The search here runs through 9 crystals of two elements, looking for a maximum zone-centre phonon frequency without LO shift of 651 cm⁻¹ within 20 cm⁻¹. Each candidate is calculated in turn with SevenNet-l3i5+D3(BJ), using SevenNet. The table below lists the volume per atom of each candidate, taken from earlier calculations.

```
candidate    structure  volume per atom (Å³)
AlN        zinc blende                10.448
InN        zinc blende                15.856
GaN        zinc blende                11.527
GaP           wurtzite                20.205
MoS2          P6_3/mmc                17.443
HgS             P6_3mc                26.058
P2S5              Fdd2                24.331
InSe             P-6m2                29.774
RbN3            P4/mmm                19.558
```

Among crystals of two elements, a larger volume per atom has mostly gone together with a lower maximum zone-centre phonon frequency without LO shift in earlier results, and that pattern guides the search.

1. To begin, InN is calculated. Its maximum zone-centre phonon frequency without LO shift is 441 cm⁻¹.
2. Since the value is below the target, GaN follows, its volume per atom of 11.527 Å³ being smaller. It returns 529 cm⁻¹.
3. Below the target, then. Next in line is AlN, chosen for its smaller volume per atom of 10.448 Å³, and it gives 644 cm⁻¹.

That matches the target of 651 cm⁻¹, so this crystal is the one sought.